The task is to find the strain along [100] under uniaxial stress that brings the minimum direct gap of RbTlBi2O4 (C2) to 2.25 eV, within 0.01 eV. Calculations with PBE+D3(BJ) in Quantum ESPRESSO answer it. The crystal structures come from an earlier relaxation with PBE. We restrict the search to -2, -1, 0, +1 and +2 %, since the setup allows runs at these settings only.

Our first run uses 0 % and returns 2.23 eV. Too low so far. To learn which way to go, we add a run at -1 %, which gives 2.25 eV. The result matches 2.25 eV within the tolerance, and the search stops after two runs.